**Worked solution: matching the volume per atom of CaCl2 (Pnnm) by choice of strain along [010] under uniaxial stress**

I search for the strain along [010] under uniaxial stress at which the volume per atom of CaCl2 (Pnnm) comes to 28.131 Å³, accepting a deviation of 0.010 Å³. Each run is an r2SCAN calculation in VASP 6.6.1. Runs are only possible at -1.5, 0, +1.5 and +3 %.

At 0 % I obtain 28.082 Å³. The result is too low. I know that stretching a crystal usually gives it more volume, so the next setting is +1.5 %. It gives 28.135 Å³. With this I have met the target of 28.131 Å³ after two runs. For exactly 28.131 Å³, interpolation between my runs gives about +1.39 %.